Finding the crystal among crystals of space group P-3m1 that contain oxygen with the wanted band gap

The task is to pick out, from 10 crystals of space group P-3m1 that contain oxygen, one with a band gap of 2.466 eV within 0.200 eV. The candidates are calculated singly with TPSS in VASP. All geometries come from an earlier relaxation with PBEsol.

The mean atomic mass is already known for every candidate and is listed below.

| candidate | mean atomic mass (u) |
|---|---|
| La2SeO2 | 77.8 |
| Hf2TiO6 | 55.6 |
| Ti4Al2CO | 34.2 |
| BaMgAg2P2O8 | 40.5 |
| ScAl2InO6 | 31.0 |
| LaYAl2O6 | 37.8 |
| Ce2HfO6 | 61.6 |
| W2MoO9 | 50.6 |
| BaLi2MgP2O8 | 26.1 |
| K2BaMgP2O8 | 30.7 |

We lean on earlier results for crystals of space group P-3m1 that contain oxygen, in which a higher mean atomic mass mostly goes together with a smaller band gap. The search opens with Ce2HfO6. Its band gap is 1.807 eV. Too low. Going to a lower mean atomic mass, we tried W2MoO9 (50.6 u) and got 0.379 eV. Contrary to the rule of thumb, W2MoO9 took us further from the target. Clearly the mean atomic mass doesn't decide everything, and the search goes on. To bring the value up to the target, we chose a crystal with a lower mean atomic mass, namely K2BaMgP2O8 at 30.7 u. The result is 5.753 eV. A straight line through the last two results puts the target at a mean atomic mass of about 42.9 u. Of the candidates left, BaMgAg2P2O8 comes closest, with 40.5 u, and it gives 2.280 eV. With that, we have found the crystal we wanted, and no further candidates need checking.